Which of 10 crystals of space group Fm-3m has a static permittivity of 38, within 1? The static permittivity is calculated with r2SCAN in the unnamed code, one candidate at a time. Earlier calculations give the minimum direct gap of each candidate:

```
candidate  minimum direct gap (eV)
Cs2LiYCl6                      5.5
PbF3                           3.0
K2SiF6                         8.6
Sr2ScNbO6                      3.3
Ba2ZrSnO6                      4.8
Ba2TaAlO6                      4.1
CaHfF6                         8.3
Sr2TaAlO6                      4.2
Ba2TiSnO6                      3.5
GeF3                           4.9
```

Earlier results hold a useful trend for crystals of space group Fm-3m. Their static permittivities mostly fall as their minimum direct gaps rise, so a larger minimum direct gap points to a lower static permittivity, and this guides the choice.

We start with Ba2TaAlO6 and obtain 24.

The result is too low. With a smaller minimum direct gap of 3.3 eV, Sr2ScNbO6 is next and gives 119.

The result is too high. With a larger minimum direct gap of 3.5 eV, Ba2TiSnO6 is next and gives 30.

Outcome of the search: no crystal found. The guiding rule, applied to the data collected, narrows the minimum direct gap of the wanted crystal to the range from 3.3 eV to 3.5 eV. No candidate left untried has a minimum direct gap inside it. Closest so far: Ba2TiSnO6, at 30.